I search 14 crystals of space group Pm for a Young's modulus of 294.4 GPa, within 10.0 GPa, calculating each candidate in turn with MACE-MPA-0 in MACE.

Earlier calculations provide the volume per atom for all candidates, as follows.

| candidate | volume per atom (Å³) |
|---|---|
| MgZnCdHgSe4 | 27.9 |
| FeCo2NiPd4 | 13.6 |
| Li4Cd2SiGeO8 | 12.0 |
| Co10Ag3Pd | 13.0 |
| Ca4SeS3O12 | 14.5 |
| Mg2In2HgSn | 24.6 |
| HfTa3Si4 | 15.6 |
| HfCoSiGe | 15.8 |
| HfSi5N8 | 11.5 |
| HfTa2NbV2C4 | 12.3 |
| AlGaIn3As2P3 | 25.4 |
| MnFeCoNi2 | 11.4 |
| FeNi3B4 | 7.9 |
| CrFeB7C | 7.1 |

Earlier results for crystals of space group Pm show that those with a larger volume per atom mostly have a smaller value of Young's modulus. I use this to choose the next candidate. The first candidate is Li4Cd2SiGeO8, with a Young's modulus of 98.8 GPa. Since this falls short, the next candidate should have a smaller volume per atom. I choose CrFeB7C, at 7.1 Å³, and get 416.7 GPa. A linear estimate from the last two results gives a volume per atom of roughly 9.0 Å³. The closest remaining candidate is FeNi3B4 (7.9 Å³), which yields 293.5 GPa. FeNi3B4 meets the target with 293.5 GPa, after three runs.